Finding the biaxial strain in the (001) plane that gives Al2SbAs (P-4m2) a desired density

We ask at which biaxial strain in the (001) plane the density of Al2SbAs (P-4m2) reaches 4.008 g/cm³, within 0.006 g/cm³, and answer this with r2SCAN calculations in VASP. Runs are available at -0.75, 0, +0.75 and +1.5 % and at no other settings.

At 0 %, the starting point, the result is 3.991 g/cm³.

The value so far is too low. Since stretching a crystal usually lowers its density, the next run moved to -0.75 %, which gave 4.023 g/cm³.

None of the settings gives a result within the tolerance. The target, 4.008 g/cm³, falls between the results for -0.75 % and 0 %, which sit next to each other in the list. Of these, -0.75 % comes closer, with 4.023 g/cm³, while a straight-line estimate between the two gives about -0.40 %.